### Tuning the mean nearest-neighbour distance of Al2GaIn5Sb8 (Cm) by biaxial strain in the (001) plane

We search for the biaxial strain in the (001) plane at which the mean nearest-neighbour distance of Al2GaIn5Sb8 (Cm) reaches 2.9199 Å within 0.0007 Å, computing each run with PBEsol in VASP 6.6.1. We restrict the calculations to the settings 0, +1, +2 and +3 %, since the setup admits no others.

We start at +3 % and obtain 2.8705 Å. The first run uses the outermost setting and returns a value that is too low, so every remaining candidate lies on one side of it. The next run uses +2 % and gives 2.8779 Å. The direction is right and the step too small. We run next at 0 %, which yields 2.9202 Å. With this result inside the tolerance around the target of 2.9199 Å, the search concludes after three runs.